Which of 10 crystals that contain tin has a density of 10.7 g/cm³, within 0.1 g/cm³? We calculate the density with MACE-MPA-0 in MACE 0.3.16, one candidate at a time. Our starting point is the mean atomic mass of each candidate, listed below.

| candidate | structure | mean atomic mass (u) |
|---|---|---|
| HfGe2Sn | R3m | 110.61 |
| Sn4Te2SeS | C2/m | 105.13 |
| Mg2GeSnO6 | C2/m | 33.59 |
| La2FeSnS6 | Fm-3m | 64.47 |
| CuAuSnBi | P2/m | 147.05 |
| SrSnS3 | P6_3/mmc | 60.50 |
| ZrSi4Sn3S2O14 | Pm | 35.33 |
| MgSnAs2 | I-42d | 73.21 |
| Ti12In2TlSn | P-6m2 | 70.45 |
| SnPbSeS | P4/mmm | 109.24 |

Earlier results on crystals that contain tin point to a trend: where the mean atomic mass is higher, the density is mostly higher. This trend guides the choice. For La2FeSnS6, our first candidate, the density is 4.9 g/cm³. We need a higher value, so we choose HfGe2Sn, with a higher mean atomic mass of 110.61 u. Its result is 6.4 g/cm³. The value is too low. Next comes CuAuSnBi, whose mean atomic mass of 147.05 u is higher, and it gives 10.7 g/cm³. This crystal meets the requirement, and we end the search.